Target volume per atom of ScInN2 (R-3m) and the corresponding biaxial strain in the (0001) plane

For ScInN2 (R-3m), the biaxial strain in the (0001) plane that brings the volume per atom to 12.030 Å³ within 0.040 Å³ was sought through calculations with PBE in SIESTA. No settings other than -2, -1, 0, +1 and +2 % can be used in the calculations.

The calculation at 0 %, the first of the series, gave 12.406 Å³. The result up to this point was too high. This, together with the fact that stretching a crystal usually gives it more volume, led to -2 % being calculated next, and 12.040 Å³ was obtained. This result is within the tolerance, so the search was concluded.